### Which pressure gives LiNbO3 (R-3c) the volume per atom we want?

At which pressure does the volume per atom of LiNbO3 (R-3c) reach 10.194 Å³, to within 0.050 Å³? Calculations with PBE in VASP 6.6.1 can answer that. The search is confined to 0, 5, 10 and 20 GPa, as these are the only settings at which runs can be made.

To begin with, a calculation at 0 GPa yields 10.850 Å³. It is well established that pressure lowers the volume per atom. Given that the current value is too high, 5 GPa is the natural next choice, and it yields 10.514 Å³. The last two points, joined by a straight line, suggest about 9.8 GPa. Taking the nearest setting, 10 GPa, the result is 10.229 Å³. That is within the tolerance, so the search ends after three runs.